### Which biaxial strain in the (001) plane brings the density of MgZn2O3 (I-4m2) to a set value

The task is to find the biaxial strain in the (001) plane at which the density of MgZn2O3 (I-4m2) reaches 4.77 g/cm³, within 0.01 g/cm³. We answer it with PBEsol calculations in VASP. Calculations are available only at -2.4, -1.2, 0, +1.2 and +2.4 %, so the answer has to be chosen from among these settings.

The search opens with a run at +1.2 %, which gives 4.72 g/cm³. The result up to now is too low. It is known that stretching a crystal usually lowers its density, so the setting should be changed in that sense, and we therefore try 0 %, obtaining 4.74 g/cm³. The value moved the right way but not far enough. A run further on, at -1.2 %, gives 4.77 g/cm³. This is within the tolerance, so the search ends here after three runs.